# Finding among sodium-doped crystals a crystal with a target change in volume per atom

Using PBEsol in Quantum ESPRESSO 7.5, we calculated the change in volume per atom of one candidate at a time, looking among 9 sodium-doped crystals for a value of −1.81 % within 0.20 %.

The distance to the site's neighbours of each candidate was already known from earlier calculations and is listed below.

\begin{tabular}{lrrr}
\hline
candidate & crystal structure & defect & mean distance to neighbours (Å) \\
\hline
Rb2MgF4 & I4/mmm & Na-doped, cell of 35 atoms & 2.241 \\
RbH & rock salt & Na-doped, cell of 54 atoms & 2.737 \\
HfNb2CN2 & P-3m1 & Na-doped, cell of 24 atoms & 2.293 \\
CaLi2 & cubic Laves & Na-doped, cell of 24 atoms & 3.628 \\
KH & rock salt & Na-doped, cell of 32 atoms & 2.626 \\
MgO & rock salt & Na-doped, cell of 32 atoms & 2.222 \\
TiN & rock salt & Na-doped, cell of 54 atoms & 2.193 \\
Rb2KAlF6 & Fm-3m & Na-doped, cell of 40 atoms & 2.420 \\
LiNbO2 & P6\_3/mmc & Na-doped, cell of 32 atoms & 2.204 \\
\hline
\end{tabular}

Among sodium-doped crystals, earlier results showed that the change in volume per atom was mostly smaller where the distance to the site's neighbours was larger. The search followed this trend.

The search started with Na-doped TiN. Its change in volume per atom was 0.47 %.

Being too high, the result led to the choice of Na-doped RbH, a crystal with a larger distance to the site's neighbours of 2.737 Å, which yielded −1.82 %.

This crystal met the target within the tolerance, and the search ended after two runs.